Calculations with PBEsol in GPAW were used to find which of 13 crystals of space group Pm has a minimum direct gap of 0.978 eV, within 0.090 eV. We calculated one candidate at a time.

The following table reports, for each candidate, the formation energy obtained in earlier calculations.

| candidate | formation energy (eV/atom) |
|---|---|
| Si7SnC8 | -0.0671 |
| MgZn3O4 | -1.7636 |
| Si5SnC6 | -0.0138 |
| Ti2SnPb3O9 | -2.0575 |
| MgZn5Se3S3 | -0.8148 |
| ZrCu2PbS4 | -0.7970 |
| ZrHf2SnO8 | -3.0493 |
| ZrGe2SnO6 | -1.8675 |
| Si7GeSn4 | 0.1032 |
| MgCdSn2O4 | -1.4749 |
| Zr2SiGeO8 | -2.7488 |
| Si3Ge2SnN8 | -0.5214 |
| Al2In2AsP3 | -0.3452 |

In earlier results for crystals of space group Pm, crystals whose formation energy is higher mostly have a smaller minimum direct gap. We rely on this trend when selecting candidates.

1. For the first candidate, MgZn3O4, the minimum direct gap came out as 1.228 eV.
2. Since the value was above the target, we chose a crystal with a higher formation energy. The choice was MgCdSn2O4, at -1.4749 eV/atom, which gave 1.035 eV.

It is therefore the crystal that was looked for. The search required two runs.